At which pressure does the lattice parameter a of Ca2GeO4 (I4/mmm) reach 3.6893 Å, within 0.0050 Å? Calculations with r2SCAN in the unnamed plane-wave code answer this. Only the settings 0, 5, 10 and 15 GPa are available for a run, and the search stays within them.

Starting at 0 GPa, we find 3.7302 Å. So far the value is too high. We know that pressure usually shortens the lattice parameters. This points to 10 GPa as the next setting, and it yields 3.6524 Å. A straight line through the last two runs reaches the target at about 5.3 GPa. The nearest available setting is 5 GPa, and it gives 3.6883 Å. The search ends here, since the result matches 3.6893 Å within the tolerance.